For Zn2CdO3 (Cmc2_1), the biaxial strain in the (001) plane is to be found at which the mean nearest-neighbour distance equals 2.028 Å to within 0.001 Å. The question is answered by calculations with PBE, using VASP. No settings other than -2, -1, 0, +1 and +2 % were considered in the calculations.

A first run is made at 0 %. It gives 2.034 Å. The next run used -1 %, which gave 2.028 Å. This setting was chosen on the side indicated by physics, since stretching a crystal usually moves its atoms apart and the preceding value was too high. The target 2.028 Å is thereby reached within the tolerance, and no further runs were made.